## Finding the biaxial strain in the (11-20) plane that gives Al2SbP (R3m) the wanted volume per atom

The question addressed here is at which biaxial strain in the (11-20) plane the volume per atom of Al2SbP (R3m) reaches 24.37 Å³, within 0.05 Å³, and calculations with UPET at the PET-OMAD-S level are used to answer it. In practice this question can only be addressed at -2.4, -1.6, -0.8 and 0 %, since these are the only settings at which runs are possible.

The opening run is made at 0 % and returns 24.47 Å³.

The result so far was too high, and since stretching a crystal usually gives it more volume, the next run used −1.6 %, which gave 23.99 Å³.

Because the target falls between what was found at −1.6 % and at 0 %, the search continues at −0.8 %, between the two, and obtains 24.23 Å³.

The search ended without a suitable setting. The target of 24.37 Å³ lies between the results for −0.8 % and 0 %, which are neighbours among the available settings, but neither falls within the tolerance. The closer of the two is 0 %, with 24.47 Å³, and a straight line between the two results reaches the target at about −0.33 %.